Which of 11 crystals of space group Immm has a net spin moment per atom of 1.9 μB, within 0.1 μB? The net spin moment per atom is calculated for one candidate at a time with PBEsol in VASP. Values of the mean nearest-neighbour distance from earlier calculations are given for each candidate in the table below.

```
candidate,mean nearest-neighbour distance (Å)
V2MoSnO8,1.9506
Ti2CrN3,2.0560
FeCoNi5Pt,2.5019
CrGa4,2.4492
Hf3VO8,1.9879
MnCo5NiPt,2.5018
EuZnSn,2.8196
Fe2NiCu2,2.4625
Eu2MgO3,2.2830
HfTiV2O8,1.9393
Co2Cu3,2.4370
```

The choice is guided by earlier results for crystals of space group Immm, in which a larger mean nearest-neighbour distance is mostly accompanied by a larger net spin moment per atom.

The first calculation, for Ti2CrN3, yields 0.3 μB. The result falls short of the target. The next candidate is therefore FeCoNi5Pt, whose mean nearest-neighbour distance is larger at 2.5019 Å, and it yields 1.0 μB. With the result below the target, EuZnSn follows, having a mean nearest-neighbour distance of 2.8196 Å, which is larger. Its result is 2.4 μB. The mean nearest-neighbour distance of the wanted crystal should lie between 2.5019 Å and 2.8196 Å, on the evidence of the results so far and the rule behind the search. No untried candidate is to be found there, so the search stopped after three runs. The nearest result was 2.4 μB, for EuZnSn.